Which of 13 crystals of space group P-3m1 has a minimum direct gap of 1.02 eV, within 0.10 eV? To find out, we calculate the minimum direct gap with r2SCAN+D3(BJ) in GPAW 26.7.0, one candidate at a time. The table below gives the mean atomic mass, which is known for all candidates:

```json
[
  {"candidate": "PtSeS", "mean atomic mass (u)": 102.04},
  {"candidate": "TiN2O6F2", "mean atomic mass (u)": 19.08},
  {"candidate": "ZrSn2S6", "mean atomic mass (u)": 57.89},
  {"candidate": "TiP2O6F2", "mean atomic mass (u)": 22.16},
  {"candidate": "GeSn3Se8", "mean atomic mass (u)": 88.38},
  {"candidate": "Bi2Sb4Te9", "mean atomic mass (u)": 136.89},
  {"candidate": "TiAs2O6F2", "mean atomic mass (u)": 30.15},
  {"candidate": "BaLi2S2", "mean atomic mass (u)": 43.07},
  {"candidate": "TiSnSe4", "mean atomic mass (u)": 80.41},
  {"candidate": "ZrMo2O8", "mean atomic mass (u)": 37.37},
  {"candidate": "ZrTi2S6", "mean atomic mass (u)": 42.15},
  {"candidate": "Pd3P2S8", "mean atomic mass (u)": 49.05},
  {"candidate": "Hf2TiSe6", "mean atomic mass (u)": 97.63}
]
```

The choice is guided by a pattern seen earlier in crystals of space group P-3m1. Those whose mean atomic mass is higher mostly have a smaller minimum direct gap. We start with TiP2O6F2, which comes out at 2.79 eV. The result is above the target, so we turn to a crystal with a higher mean atomic mass, namely TiSnSe4 (80.41 u), which gives 0.44 eV. Drawing a straight line through the last two points suggests a mean atomic mass of roughly 66.03 u. The nearest remaining candidate is ZrSn2S6 (57.89 u), which gives 1.91 eV. After three runs, the search comes up empty. Going by the results so far and the rule that guided the search, the crystal we want should have a mean atomic mass between 57.89 u and 80.41 u, yet none of the remaining candidates falls in that window. The closest result was that of TiSnSe4, at 0.44 eV.